Question: at which pressure does the volume per atom of GaAlP2 (P3m1) reach 18.543 Å³, within 0.300 Å³? Calculations with MACE-MPA-0 in MACE are used to answer it. Runs are possible only at the following settings: 0, 5, 10 and 20 GPa.

Starting point: 0 GPa, with a result of 20.939 Å³.

The current value is too high. Since pressure lowers the volume per atom, the next run moves to 10 GPa, which gives 19.066 Å³.

The value approached the target but did not reach it. The next setting, 20 GPa, lies further on and gives 17.757 Å³.

Between 10 GPa and 20 GPa there is no further setting, and the target of 18.543 Å³ lies between their two results. Neither result is within the tolerance. The best available result is 19.066 Å³ for 10 GPa. A straight line through both results crosses 18.543 Å³ at about 14.0 GPa.